# Which of the films that contain tantalum has the required work function

Target: a work function of 3.8 eV, within 0.1 eV. Candidates: 9 films that contain tantalum. Method: PBE in GPAW, one crystal per run. The table below lists the mean nearest-neighbour distance of each candidate, taken from earlier calculations.

| candidate | crystal structure | film | mean nearest-neighbour distance (Å) |
|---|---|---|---|
| TaAlNiRu(110) | P4mm | 6.4 Å | 2.5549 |
| TaS(11-20) | WC type | 9.8 Å | 2.5023 |
| TaNb2C3(001) | Immm | 14.3 Å | 2.1878 |
| Ta2V3Si(10-10) | P6_3/mmc | 12.8 Å | 2.5549 |
| TaWMo(11-20) | P3m1 | 11.3 Å | 2.7076 |
| Ta6Al2Ga7(100) | – | 10 Å, Al at the surface | 2.7178 |
| TaSi2(0001) | P6_222 | 4.4 Å | 2.5765 |
| TaVN(100) | P4/nmm | 7.7 Å | 2.0694 |
| TaVC2(11-20) | R-3m | 4.6 Å | 2.0853 |

Among films that contain tantalum, a larger mean nearest-neighbour distance has mostly gone with a larger work function in earlier results, and this guides which candidate to try next.

The first candidate is Ta6Al2Ga7(100), and its work function comes out at 4.1 eV.

That is above the target, so the next candidate should have a smaller mean nearest-neighbour distance: TaS(11-20), whose mean nearest-neighbour distance is 2.5023 Å. It gives 4.0 eV.

The last two results, joined by a straight line, indicate a mean nearest-neighbour distance of about 2.0713 Å. The next candidate is therefore TaVN(100), whose mean nearest-neighbour distance of 2.0694 Å is closest, and the calculation gives 3.8 eV.

That meets the requirement, and this crystal is the one the search was after. The search took three runs.